Which of 10 crystals of four elements has a formation energy of -0.38 eV/atom, within 0.07 eV/atom? We calculate the formation energy with PBEsol in VASP 6.6.1, one candidate at a time.

For each candidate, the mean nearest-neighbour distance is already known from previous calculations. The table collects these values.

```json
[
  {"candidate": "Al3In2SbAs4", "structure": "Cm", "mean nearest-neighbour distance (Å)": 2.51},
  {"candidate": "Rb2BaZnF6", "structure": "P4/mmm", "mean nearest-neighbour distance (Å)": 2.35},
  {"candidate": "Li2Co3SbO8", "structure": "R-3m", "mean nearest-neighbour distance (Å)": 1.92},
  {"candidate": "BaSn2AsP", "structure": "P4mm", "mean nearest-neighbour distance (Å)": 2.77},
  {"candidate": "LuTi2S4I", "structure": "P4/mmm", "mean nearest-neighbour distance (Å)": 2.43},
  {"candidate": "BaNi2P2O8", "structure": "R-3", "mean nearest-neighbour distance (Å)": 1.72},
  {"candidate": "Al7SbAs5P", "structure": "R3m", "mean nearest-neighbour distance (Å)": 2.46},
  {"candidate": "Ga4Sb2AsP", "structure": "R3m", "mean nearest-neighbour distance (Å)": 2.48},
  {"candidate": "ZrTaCN", "structure": "R3m", "mean nearest-neighbour distance (Å)": 2.22},
  {"candidate": "LiMnAgS2", "structure": "I-4m2", "mean nearest-neighbour distance (Å)": 2.50}
]
```

Earlier calculations on crystals of four elements reveal a trend: the crystals with a larger mean nearest-neighbour distance mostly show a higher formation energy as well. The search follows this trend.

The search starts with Ga4Sb2AsP. Its formation energy is -0.18 eV/atom. This result is too high, so we turn to a crystal with a smaller mean nearest-neighbour distance: LuTi2S4I, whose mean nearest-neighbour distance is 2.43 Å. It gives -1.33 eV/atom. We are below the target and move to Al7SbAs5P, whose mean nearest-neighbour distance of 2.46 Å is larger. This gives -0.38 eV/atom. The crystal therefore satisfies the condition, and the search stops here.